The target is an electron affinity of 4.36 eV for GaAlP2 (P-4m2), to within 0.03 eV. Runs with PBE in CP2K at different values of the thickness of a film with (100) faces are used to locate it. The available settings for this search are 5.8, 9.7, 13.6 and 17.5 Å, so the answer has to be taken from these alone.

Starting at 9.7 Å, we obtain 4.51 eV. This is too high, and a single run does not show which way to go. A second run at 13.6 Å gives 4.46 eV. Going further in the same direction, to 17.5 Å, gives 4.36 eV. Since this matches the target of 4.36 eV within the tolerance, no further runs are needed.